Calculations with PBE+D3(BJ) in GPAW determine the biaxial strain in the (10-10) plane at which the minimum direct gap of GaIn3Se4 (P3m1) comes to 0.234 eV, within 0.005 eV. The available settings are limited to -2, -1, 0, +1 and +2 %.

The run at 0 % comes first and gives 0.259 eV. The value is above the target. To find the direction, a second run is made at -2 %, giving 0.208 eV. A straight line through the last two runs reaches the target at about -1.0 %. The nearest available setting, -1 %, gives 0.235 eV. The target of 0.234 eV is met within the tolerance, and the search is complete.